### Adjustment of biaxial strain in the (001) plane to meet a maximum zone-centre phonon frequency without LO shift specification for Cu2SiS3 (Cmc2_1)

Question: at which biaxial strain in the (001) plane does the maximum zone-centre phonon frequency without LO shift of Cu2SiS3 (Cmc2_1) reach 566 cm⁻¹, within 2 cm⁻¹? Calculations with PBEsol in the unnamed code are used to answer it. Only the following settings can be checked: -3, -2, -1 and 0 %.

At 0 %, the starting point, the result is 542 cm⁻¹.
The first run used the setting at one end of the range, and its value came out too low. Only settings on one side remain, so −1 % is next. It gives 552 cm⁻¹.
A straight line through the last two runs reaches the target at about −2.4 %. The nearest available setting is −2 %, which gives 561 cm⁻¹.
Drawing a straight line through the last two results puts the target near −2.6 %. At −3 %, the nearest setting available, the result is 570 cm⁻¹.
No available setting meets the target. Neighbours −3 % and −2 % bracket 566 cm⁻¹, yet both miss the tolerance. Closest: −3 %, at 570 cm⁻¹. Linear interpolation puts the target at about −2.6 %.